# Matching a target minimum direct gap within crystals that contain selenium

Task: among 9 crystals that contain selenium, find one with a minimum direct gap of 0.82 eV, within 0.03 eV. I compute one candidate at a time, using PBEsol in GPAW 26.7.0. The geometries come from an earlier r2SCAN relaxation.

I already have the mean atomic mass for each candidate. It is listed here:

| candidate | mean atomic mass (u) |
|---|---|
| BeCd2SeS2 (P3m1) | 63 |
| Pb4TeSe2S (C2/m) | 143 |
| PtSnSe4 (Imma) | 105 |
| VCu3Se2S2 (Cmm2) | 58 |
| BeCd2Se3 (Cc) | 78 |
| Zn2SeS (P3m1) | 60 |
| WSe3 (P4/ncc) | 105 |
| BaHgGeSe4 (Ama2) | 104 |
| ZnCu2SiSeS3 (Cm) | 49 |

My choice follows earlier results for crystals that contain selenium, in which the minimum direct gap is mostly smaller where the mean atomic mass is higher. PtSnSe4 comes first. It gives 0.42 eV. Below target. The next choice is BeCd2SeS2, with a lower mean atomic mass of 63 u, giving 0.81 eV. This is the crystal I was looking for.